For WS2 (single layer), we look for the biaxial strain in its plane that gives a minimum direct gap of 1.88 eV within 0.01 eV, using r2SCAN calculations in GPAW. The setup permits runs at -1, -0.5, 0, +0.5 and +1 %. No intermediate or further settings enter the calculation.

We begin with a run at 0 %. It gives 1.92 eV. We are above the target and do not yet know the direction, so we probe +0.5 %. The result is 1.86 eV. No setting meets the tolerance. The results for 0 % and +0.5 %, which are neighbours, bracket the target of 1.88 eV. We report +0.5 %, with 1.86 eV, as the closest, and linear interpolation places the target near +0.33 %.